**Finding the biaxial strain in the (001) plane that gives WMo (CsCl type) the wanted Fermi velocity**

Here's a search for the biaxial strain in the (001) plane at which WMo (CsCl type) has a Fermi velocity of 6.44 ×10⁵ m/s (tolerance 0.01 ×10⁵ m/s). All runs are PBEsol, done in VASP. For reference, the setup only allows runs at -1, 0, +1 and +2 %.

I started at 0 % and got 6.41 ×10⁵ m/s. The value is below the target, but a single run doesn't show the direction. A second run at +1 % gives 6.28 ×10⁵ m/s.

Wrong direction. Going to the other side, at -1 %, gives 6.46 ×10⁵ m/s. The target of 6.44 ×10⁵ m/s falls between the results for -1 % and 0 %, two neighbouring settings, yet neither one is close enough. -1 % comes nearest at 6.46 ×10⁵ m/s. Interpolating linearly between them puts the target at roughly -0.6 %.